Sought: the share of B replaced by Al that gives BP (zinc blende) a Poisson's ratio of 0.278 ± 0.007. Method: PBEsol. Program: VASP. Calculations are available only at 0, 33.3, 66.7 and 100 %.

Starting at 0 %, the value obtained is 0.135. Run 1 was placed at a boundary setting and returned a value below the target. All remaining candidates lie on one side of it. The next run, at 66.7 %, returned 0.252. Since the change was in the right sense but too small, 100 % is tried next, giving 0.276. This satisfies the tolerance for the target value 0.278, and the search ends after three runs.